# Matching a wanted minimum direct gap within crystals that contain hafnium

Which of 8 crystals that contain hafnium has a minimum direct gap of 5.84 eV, within 0.10 eV? The minimum direct gap is calculated with OFR2 in VASP 6.6.1, one candidate at a time. Earlier calculations provide the mean nearest-neighbour distance for each candidate, as listed in the table.

```
candidate       structure  mean nearest-neighbour distance (Å)
HfO2               Pca2_1                                 2.05
Ba2HfTiO6           Fm-3m                                 2.17
HfZn2SiO6              R3                                 1.86
Hf4PdPt3Ge4         P-43m                                 2.63
HfAlAu       half-Heusler                                 2.69
HfSiO4           I4_1/amd                                 1.71
HfS2               Pca2_1                                 2.51
HfSe2              Pca2_1                                 2.62
```

Earlier results for crystals that contain hafnium show that those with a larger mean nearest-neighbour distance mostly have a smaller minimum direct gap. This guides the choice of candidate.

The first candidate is HfS2. Its minimum direct gap comes out at 1.56 eV.

Since the result is too low, HfSiO4 comes next. Its mean nearest-neighbour distance of 1.71 Å is smaller. The calculation gives 5.87 eV.

This is the crystal that was sought.